Calculations with PBE in the unnamed plane-wave code, one candidate at a time, look for a density of 5.03 g/cm³ within 0.30 g/cm³ among 13 crystals of three elements. Candidates and their known mean atomic mass:

\begin{tabular}{lrr}
\hline
candidate & structure & mean atomic mass (u) \\
\hline
ScSi2O3 & P-62m & 25 \\
MnSiO & Immm & 33 \\
NaScSe2 & P4/nmm & 56 \\
Ge2Sb2S & P4/mmm & 84 \\
HgRu2Ge2 & I4/mmm & 110 \\
AlIn3As4 & I-42m & 84 \\
Mg3Sn3N & P4/mmm & 63 \\
Sr2BN & P-3m1 & 50 \\
TiW2N3 & P-3m1 & 76 \\
Be2CdS2 & P6/mmm & 39 \\
Mg2Si3N3 & Cm & 22 \\
Na6HF5 & P-3m1 & 19 \\
Al2BAs2 & P4mm & 43 \\
\hline
\end{tabular}

In earlier results for crystals of three elements, mean atomic masses and densities mostly rise together: a higher mean atomic mass usually means a higher density. This guides the choice. First candidate: Be2CdS2, 2.76 g/cm³. Since the target is undershot, the next candidate is NaScSe2, whose mean atomic mass is higher at 56 u, and it returns 3.98 g/cm³. By a straight line through the last two results, the target lies near a mean atomic mass of 71 u. TiW2N3, at 76 u, comes nearest and gives 12.64 g/cm³. The last two results, joined linearly, point to a mean atomic mass of about 58 u. Of those left, Mg3Sn3N is closest (63 u). Result 4.92 g/cm³. Close enough to 5.03 g/cm³, so this is the crystal sought.